Which of the crystals of space group R-3 has the minimum direct gap I need

The question is which of 14 crystals of space group R-3 has a minimum direct gap of 6.38 eV, within 0.20 eV. I calculated candidates one at a time using G0W0@PBEsol in VASP 6.6.1. I used structures that had already been relaxed with PBEsol.

I had the mean atomic mass for every candidate beforehand. Here it is:

```
candidate  mean atomic mass (u)
LaMg2SbO6                    41
Al2O3                        20
MgZrB2O6                     23
MgSnO3                       38
Ba2LaSbO6                    63
LiPF6                        19
TeSO6                        32
MgTiO3                       24
SiGe3O8                      31
Ba2LaTaO6                    69
LaZn2SbO6                    49
CsBrF6                       41
CaZnC2O6                     23
AlGaO3                       29
```

Earlier results for crystals of space group R-3 show that those with a higher mean atomic mass mostly have a smaller minimum direct gap. I used this to guide the choice.

1. I started with SiGe3O8, which gives 3.38 eV.
2. Below the target, so I went to a lower mean atomic mass. LiPF6 (19 u) gives 13.02 eV.
3. A straight line through the last two results puts the target at a mean atomic mass of about 27 u. The nearest candidate left is AlGaO3 (29 u), and it gives 6.50 eV.

This crystal is the match, and the search is finished after three runs.